## Setting the Young's modulus of In2CdSnAs4 (I-42m) by varying the share of As replaced by P

At what share of As replaced by P does the Young's modulus of In2CdSnAs4 (I-42m) reach 70.3 GPa, to within 1.0 GPa? We answer this with PET-OMat-S calculations in UPET 0.3.1. Calculations are available only at 0, 25, 50, 75 and 100 %, so the answer has to be one of these settings.

The first run, at 0 %, gives 58.5 GPa.
The first run used a setting at the end of the available range, and its result was too low. Only settings on one side therefore remain, and the next to try is 50 %, which gives 69.6 GPa.
The result is therefore acceptable and no further runs are needed.